Looking through crystals that contain gallium for a wanted band gap

Using MS2 in GPAW, calculate the band gap of 12 crystals that contain gallium one by one until one comes to 0.29 eV within 0.07 eV. Before these runs the structures were relaxed with a different method, PBE+D3(BJ).

Each candidate's mean atomic mass, known beforehand, is listed below.

```
candidate        mean atomic mass (u)
GaTe (P6_3mc)                    98.7
GaBSbN (P-6m2)                   54.1
GaTe (R3m)                       98.7
Ga2TeSe (P-3m1)                  86.5
GaCuI4 (C2/m)                   106.8
GaS (P6_3mc)                     50.9
GaSe (R3m)                       74.3
Ga4Te3S (P3m1)                   86.7
GaTe (P6_3/mmc)                  98.7
GaSe (P6_3mc)                    74.3
GaSBr (Pmmn)                     60.6
GaSe (P-6m2)                     74.3
```

Earlier results for crystals that contain gallium show that those with a higher mean atomic mass mostly have a smaller band gap. Used this to choose the next candidate. Began with GaSe (P6_3mc) and got 1.29 eV. Since the last result is too high, tried GaCuI4 (a higher mean atomic mass, 106.8 u) and got 0.00 eV. Going to a lower mean atomic mass because the value is too low: GaTe (R3m), mean atomic mass 98.7 u, result 0.28 eV. Match found: this is the crystal that was looked for. Search closed.